For AsCl3 (R-3), we looked for the pressure at which the mean nearest-neighbour distance was 2.1855 Å, give or take 0.0009 Å. We ran HSE06+D3 in VASP 6.6.1 at one setting after another. We could only run calculations at 0, 1.5, 3 and 6 GPa, so we limited the search to these settings.

At 1.5 GPa, the first calculation gave 2.1902 Å. The result was too high. With only one point we could not know which way to go, so a second run at 3 GPa followed. It gave 2.1944 Å. A straight line through the last two runs reached the target at about −0.2 GPa. The nearest setting available was 0 GPa, which gave 2.1854 Å. That result fell within the tolerance of the target, and we ended the search after three runs.

For reference, every run from the steps above is collected here in the order it was carried out.

| pressure (GPa) | mean nearest-neighbour distance (Å) |
|---|---|
| 1.5 | 2.1902 |
| 3 | 2.1944 |
| 0 | 2.1854 |